**Step by step: screening crystals that contain cadmium for their transverse speed of sound**

The task is to pick, from 9 crystals that contain cadmium, the one whose transverse speed of sound is 2.248 km/s within 0.040 km/s. We work through the candidates one by one, using Stillinger-Weber in LAMMPS.

The table below lists the volume per atom of each candidate, taken from earlier calculations.

| candidate | structure | volume per atom (Å³) |
|---|---|---|
| CdHgTeSe | I-4m2 | 30.8 |
| Zn2Cd3HgTe6 | P1 | 32.0 |
| Zn5CdTe3S3 | P3m1 | 24.7 |
| Cd3SeS2 | P3m1 | 25.8 |
| Zn2Cd4TeS5 | P3m1 | 24.5 |
| Zn2CdHgSe2S2 | P3m1 | 23.9 |
| ZnCd4Se2S3 | Imm2 | 24.8 |
| Cd2TeS | Pmn2_1 | 29.1 |
| Cd2Hg2Te3S | Pm | 31.4 |

Earlier results for crystals that contain cadmium show that those with a larger volume per atom mostly have a lower transverse speed of sound. We can use this to guide our choice.

1. Starting with Zn2Cd3HgTe6, we get a transverse speed of sound of 1.756 km/s.
2. The result is below the target. Following the rule of thumb, we move to a smaller volume per atom and choose CdHgTeSe (30.8 Å³), which gives 1.689 km/s.
3. With CdHgTeSe, the search moved away from the target despite the rule of thumb. The volume per atom does not decide everything, and we continue. We are below the target, so we go to Cd3SeS2, whose volume per atom of 25.8 Å³ is smaller. This gives 2.702 km/s.
4. We are above the target, so we go to Cd2TeS, whose volume per atom of 29.1 Å³ is larger. This gives 2.234 km/s.

This crystal matches the target closely enough, and the search is complete.